# Finding the strain along [11-20] under uniaxial stress that gives WTeS (P-6m2) a chosen density

The task: find the strain along [11-20] under uniaxial stress at which the density of WTeS (P-6m2) comes to 8.834 g/cm³, within 0.010 g/cm³. The runs use MACE-MPA-0+D3(BJ) in MACE. Each run must use one of the listed settings. These are 0, +1.2, +2.4 and +3.6 %.

Run one is at 0 %. It yields 9.037 g/cm³.

Our value is too high. Because stretching a crystal usually lowers its density, the search moves toward +1.2 %. That run gives 8.969 g/cm³.

A straight line through the last two runs reaches the target near +3.6 %. The closest available setting is +3.6 %. It gives 8.839 g/cm³.

It meets the tolerance. In total the search took three runs.

All runs so far appear in the next table. They are given in the order in which they were made.

```
strain (%)  density (g/cm³)
0                     9.037
1.2                   8.969
3.6                   8.839
```